I ask which of 10 crystals that contain mercury has a band gap of 1.353 eV, within 0.030 eV, and calculate the band gap for one candidate at a time with mBJ in VASP 6.6.1. Before these calculations I relaxed the crystal structures with a different method, PBE.

The mean atomic mass of each candidate is already known and is listed below.

```
candidate    structure  mean atomic mass (u)
MgHgSe2            R3m                 95.71
LiCuHgI4          P222                111.24
Cd2HgSeS2         P3m1                 94.75
Hg2B2O5            P-1                 55.87
Mg2Hg2Te3Se       Pmm2                113.95
HgSiO3            C2/m                 55.33
CdHgSeS           P3m1                106.01
K2TiHgTe4        I-42m                104.63
CdHgTeSe          Pmm2                129.89
Mg2HgO3           Immm                 49.53
```

Among crystals that contain mercury, a higher mean atomic mass has mostly gone with a smaller band gap in earlier results. I let this guide which candidate to try. For Mg2Hg2Te3Se, the first candidate, the result is 1.185 eV. The result stays under the target, so the next candidate should have a lower mean atomic mass. For LiCuHgI4, with 111.24 u, I get 0.972 eV. With LiCuHgI4 the value moved the wrong way, which shows that mean atomic mass is not the only factor. I carry on. Since the result lies below the target, I choose a candidate with a lower mean atomic mass. It is MgHgSe2 (95.71 u), and the result is 1.101 eV. On a straight line through the last two results the target lies at a mean atomic mass of about 65.37 u, so I go to Hg2B2O5, which comes nearest among the rest at 55.87 u. It yields 4.012 eV. A straight line through the last two results puts the target at a mean atomic mass of about 92.26 u. Of the candidates left, Cd2HgSeS2 comes nearest with 94.75 u, and it gives 1.332 eV. So this is the crystal the search was meant to find.